We look for the share of Se replaced by Te at which Pb2SeS (single layer) has a lattice parameter a of 4.4324 Å, within 0.0090 Å. All runs use PBEsol in VASP. Runs are possible only at 0, 25, 50 and 75 %.

We start at 0 % and obtain 4.2550 Å. Result of the first run: too low, at the end of the range of settings. The search therefore continues on the one remaining side, with 50 %, which gives 4.3609 Å.

A linear estimate from the last two runs puts the target near 84 %. We run at 75 %, the closest available setting, and get 4.4384 Å. That lies within tolerance of the target of 4.4324 Å. The search ends after three runs.

The table lists every run above in the order it was made.

\begin{tabular}{lr}
\hline
share replaced (\%) & a (Å) \\
\hline
0 & 4.2550 \\
50 & 4.3609 \\
75 & 4.4384 \\
\hline
\end{tabular}